## Biaxial strain in the (0001) plane as a control on the mean nearest-neighbour distance of WS2 (P6_3/mmc)

Using PET-OMat-S+D3(BJ) in UPET 0.3.1, we look for the biaxial strain in the (0001) plane that brings the mean nearest-neighbour distance of WS2 (P6_3/mmc) to 2.4156 Å, allowing a tolerance of 0.0010 Å. It should be kept in mind that the calculations were restricted to 0, +1.2, +2.4 and +3.6 %.

A first calculation at 0 % gives a value of 2.4072 Å. The current value is too low, and the physics offers a clear guide here: stretching a crystal usually moves its atoms apart. Following this, the search turns to +2.4 %, where the value is 2.4231 Å.

A straight line through the last two runs reaches the target at about +1.3 %. The nearest available setting is +1.2 %, which gives 2.4149 Å. That result is close enough to the target, so no further runs are needed. In total the search took three runs.